Pressure as a control on the maximum atomic spin moment of Y2MnFeO6 (P-6m2)

We search for the pressure that brings the maximum atomic spin moment of Y2MnFeO6 (P-6m2) to 3.53 μB within 0.01 μB, using r2SCAN in the unnamed plane-wave code. The crystal structures stem from an earlier PBEsol relaxation. Runs are available at 0, 4, 8 and 16 GPa and at no other setting.

The search begins at 4 GPa, which gives 3.70 μB.

The result is too high. One point does not fix the direction, so we test 16 GPa, which yields 3.54 μB. With this the search reaches 3.53 μB within the tolerance and stops.